The question was which of 11 crystals of space group P4/mmm has a density of states near the Fermi level of 0.236 states/eV per atom, within 0.040 states/eV per atom. I calculated the density of states near the Fermi level one candidate at a time with vdW-DF-cx in VASP. For the geometries, I used structures relaxed with PBE.

The table gives the mean atomic mass, known beforehand, for each candidate.

| candidate | mean atomic mass (u) |
|---|---|
| Fe7CoN2 | 47.8 |
| MnFe7N2 | 47.4 |
| Fe7NiN2 | 47.8 |
| Sr2NbSnO6 | 48.3 |
| Fe2NiCu | 58.5 |
| Fe2CoPd | 69.3 |
| Fe5Co2Ni2Pd | 62.1 |
| Sr2ZrNbO6 | 45.5 |
| Al2CoCu | 44.1 |
| Sr2TiNbO6 | 41.2 |
| La2AlFeO6 | 45.7 |

Earlier results for crystals of space group P4/mmm show that those with a higher mean atomic mass mostly have a higher density of states near the Fermi level as well, so I used that to guide the choice. The first candidate was MnFe7N2, and its density of states near the Fermi level came out as 1.097 states/eV per atom. That is too high, so the next candidate needed a lower mean atomic mass: Sr2TiNbO6, with 41.2 u. It gave 0.201 states/eV per atom. That puts it within the tolerance, so I stopped the search with this crystal.